Calculations with VASP at the PBEsol level are used to find the biaxial strain in the (111) plane at which LaAlO3 (cubic perovskite) has a volume per atom of 11.073 Å³ ± 0.030 Å³. The data set contains runs at -2, -1, 0, +1 and +2 % and at no other settings.

Run 1: 0 %, result 10.726 Å³. +1 % is chosen next. The value so far is too low, and stretching a crystal usually gives it more volume. The run with +1 % gives 10.890 Å³. From the last two points, a straight line predicts the target at about +2.1 %. Running at +2 %, the nearest available value, gives 11.056 Å³. This value meets the target within the tolerance, and the search is finished after three runs.